A target maximum zone-centre phonon frequency without LO shift among crystals of three elements

We look for a maximum zone-centre phonon frequency without LO shift of 451.12 cm⁻¹, within 20.00 cm⁻¹, among 9 crystals of three elements. The candidates are calculated one after the other with PBEsol, run in the unnamed code.

For every candidate, the mean nearest-neighbour distance is already known from earlier calculations. Here they are.

| candidate | structure | mean nearest-neighbour distance (Å) |
|---|---|---|
| Al3In2P5 | Imm2 | 2.39 |
| TiNbAl6 | Cmmm | 2.69 |
| TaSiC2 | R3m | 1.96 |
| TaPt6Mo | P-6m2 | 2.72 |
| ZrSnO4 | P2_1/c | 2.07 |
| CdSnAs2 | I-42d | 2.63 |
| TaCo2Ru | P4/mmm | 2.60 |
| ZrSi2N3 | P-3m1 | 2.00 |
| PdRuSi2 | P4/mmm | 2.55 |

We can make use of earlier results for crystals of three elements. In those, the mean nearest-neighbour distance and the maximum zone-centre phonon frequency without LO shift mostly move in opposite directions, so a larger mean nearest-neighbour distance points to a lower maximum zone-centre phonon frequency without LO shift.

1. Our first calculation is for TaCo2Ru. The maximum zone-centre phonon frequency without LO shift is 239.72 cm⁻¹.
2. Too low. To bring the value up, we move to a smaller mean nearest-neighbour distance. The next candidate is Al3In2P5 with 2.39 Å, and it gives 437.79 cm⁻¹.

We are now within the tolerance, so this is the crystal the search was meant to find.